### Matching a desired density of states near the Fermi level across crystals that contain gold

The aim was to identify, among 13 crystals that contain gold, a crystal whose density of states near the Fermi level is 0.46 states/eV per atom to within 0.01 states/eV per atom, with each candidate calculated in turn by rSCAN in GPAW 26.7.0. Prior to these calculations, all structures were relaxed with PBEsol.

For every candidate, the mean atomic mass was available beforehand and is given below.

```
candidate    structure  mean atomic mass (u)
Li2AuBi          F-43m                   105
CuAgAuSn         F-43m                   122
InAuSb2           P3m1                   139
In4Au             C2/m                   131
GaAu4Pb             R3                   177
Au3Pd       Cu3Au type                   174
CaHfAu2Sn4      P4/mmm                   136
Ag3Au       Cu3Au type                   130
MnAu2           I4/mmm                   150
HfAu2           I4/mmm                   191
FeAuPt2         P4/mmm                   161
AgAu              Pmmn                   152
Cu3Au       Cu3Au type                    97
```

Among crystals that contain gold, a higher mean atomic mass has mostly gone with a higher density of states near the Fermi level in earlier results, and the choice of candidates is guided by this.

We began with In4Au, whose density of states near the Fermi level comes out as 0.37 states/eV per atom. As the result is too low, MnAu2 was taken next because of its higher mean atomic mass, 150 u, and it gives 0.27 states/eV per atom. This result for MnAu2 goes against the rule of thumb, moving away from the target, and so the mean atomic mass cannot be all that matters. Being too low, this led us to a candidate with a higher mean atomic mass, namely HfAu2 (191 u), for which the calculation gives 0.46 states/eV per atom. The search therefore ends with this crystal, which is the one that was sought.